## Determination of the pressure at which ZrHfC2O8 (I-4m2) attains a prescribed lattice parameter a

For ZrHfC2O8 (I-4m2), the pressure is sought at which the lattice parameter a amounts to 6.35 Å, with a tolerance of 0.01 Å. Calculations with PBEsol in GPAW 26.7.0 serve to find it. The settings open to calculation are restricted to 0, 1.5, 3 and 6 GPa.

At 0 GPa, the first run yields 6.39 Å. The value obtained so far is too high. Since pressure usually shortens the lattice parameters, the next run is made at 1.5 GPa, which gives 6.37 Å. A straight line drawn through the last two points meets the target at about 3.0 GPa. The next run is carried out at the nearest available setting, 3 GPa, with the result 6.35 Å. This value lies within the tolerance of the target, so the search is concluded after three runs.

The following table records all of the runs described above, in chronological order.

```
pressure (GPa)  a (Å)
0                6.39
1.5              6.37
3                6.35
```